It was to be found at which pressure the density of SrSnBr4 (P4/nmm) comes to 4.88 g/cm³, within 0.03 g/cm³. For this, calculations were run with r2SCAN+rVV10 in the unnamed code. Calculations are restricted to the settings 0, 1, 2, 3 and 4 GPa, and no others can be run.

The first run, at 0 GPa, gave 4.68 g/cm³.

So far the value is too low. The next setting, 1 GPa, was picked on the side indicated by the fact that pressure raises the density, and it gave 4.88 g/cm³. This agrees with the target of 4.88 g/cm³ within the tolerance. In total, two runs were made.